We want the biaxial strain in the plane normal to [001] at which InP (zinc blende) has a pressure of 1.3 GPa, give or take 0.1 GPa. I used PBEsol in the unnamed code to find it. Any run would have to use one of -2, -1.5, -1, -0.5, +1, +1.5, +2, +2.5 and +3 %.

At -1.5 %, the first result is 0.9 GPa.

Right now the value is too low. Since stretching a crystal lowers the pressure in it, I moved to -2 %. The value there is 1.3 GPa. This is close enough to 1.3 GPa. The search ends after two runs.